The question is which of 15 crystals that contain arsenic has a density of 5.12 g/cm³, within 0.20 g/cm³. We calculate the density with PBEsol in the unnamed code, one candidate at a time. The candidates and their known mean atomic mass are listed in the table.

```
candidate    structure  mean atomic mass (u)
Ga3SbAs2          Imm2                 80.13
Zn2Sn2As3P          C2                 77.99
Y5ScAs3Te3          Cm                 91.42
Ni4Bi3AsP4          P1                 88.38
TaAsP             C2/m                 95.62
Ga4As3P           Amm2                 66.83
In4SbAs2P          R3m                 95.23
Cu3AsSe4         P-43m                 72.68
Al2In2As3N        Amm2                 65.30
Mg3As2           P-3m1                 44.55
La2Al2GaAs        Imm2                 79.40
ZrHfAsC           P3m1                 89.16
Al3In2As2P3         Cm                 55.34
ZrZn4Sb2As2     P4/mmm                 82.90
YSc2InAs4       I4/mmm                 74.17
```

Within crystals that contain arsenic, earlier results link a higher mean atomic mass to a higher density in most cases. This relation shapes the choice of candidates. For the first candidate, Cu3AsSe4, the result is 5.75 g/cm³. Since the value is too high, we picked Al2In2As3N, which has a lower mean atomic mass of 65.30 u. The result is 5.03 g/cm³. With this value inside the tolerance, the search is complete and this crystal is the answer.